Locating a chosen surface energy among films that contain gallium

We ask which of 9 films that contain gallium has a surface energy of 0.873 J/m², within 0.060 J/m². We compute the surface energy for one candidate at a time with LDA in CP2K. The table gives the mean nearest-neighbour distance of the candidates, taken from earlier calculations.

\begin{tabular}{lrrr}
\hline
candidate & crystal structure & film & mean nearest-neighbour distance (Å) \\
\hline
GaP(110) & zinc blende & 7.7 Å & 2.3160 \\
GaAlN2(11-20) & P3m1 & 6.3 Å & 1.8256 \\
Ga2AsP(11-20) & P3m1 & 5.9 Å & 2.3418 \\
GaN(110) & zinc blende & 8.0 Å & 1.8929 \\
GaAlP2(001) & Pmmn & 14.4 Å & 2.4619 \\
AlGa4Sb5(100) & Imm2 & 8.7 Å & 2.6139 \\
Ga3As2P(010) & Imm2 & 5.9 Å & 2.3771 \\
Al2GaAs2P(010) & Imm2 & 17.8 Å & 2.3742 \\
GaAgSe2(110) & I-42d & 6.3 Å & 2.4017 \\
\hline
\end{tabular}

In earlier results for films that contain gallium, a larger mean nearest-neighbour distance usually accompanies a lower surface energy. Candidates are chosen with this in mind. The first candidate is GaN(110). Its surface energy comes out as 2.156 J/m². The value lies above the target, so we move to a larger mean nearest-neighbour distance. Ga3As2P(010) has 2.3771 Å and gives 0.871 J/m². It matches 0.873 J/m² within the tolerance. The search ends after two runs.